The question was which of 11 films that contain germanium has an electron affinity of 2.1 eV, within 0.1 eV. We calculated the electron affinity for one candidate at a time with PBE in GPAW. From earlier calculations we had the following values of mean nearest-neighbour distance for the candidates.

```
candidate,crystal structure,film,mean nearest-neighbour distance (Å)
Ba6SiGeI4(010),Fdd2,7.1 Å,3.29
BeGeAsP(11-20),R3m,7.6 Å,2.23
CaAl2Ge2(11-20),P-3m1,8.4 Å,2.63
GeSnS2(010),Cm,5.9 Å,2.44
CsGeBr3(11-20),R3m,8.0 Å,2.77
MgGeO3(001),C2/m,5.9 Å,1.91
GeSnTeSe(11-20),R3m,4.2 Å,2.70
Ge3C(11-20),P6_3mc,9.1 Å,2.11
SrMoGeO6(11-20),P312,10.3 Å,1.88
Si3GeC4(010),Cm,5.7 Å,1.72
Ge2BiSbTe5(010),Cm,12.3 Å,2.82
```

Among films that contain germanium, a larger mean nearest-neighbour distance had mostly gone with a smaller electron affinity in earlier results, and we chose candidates accordingly. A first calculation for Ge2BiSbTe5(010) gave 4.0 eV. Since the result was too high, we chose Ba6SiGeI4(010), with a larger mean nearest-neighbour distance (3.29 Å). Its result was 2.1 eV. That matched the target of 2.1 eV, and no further crystals were checked.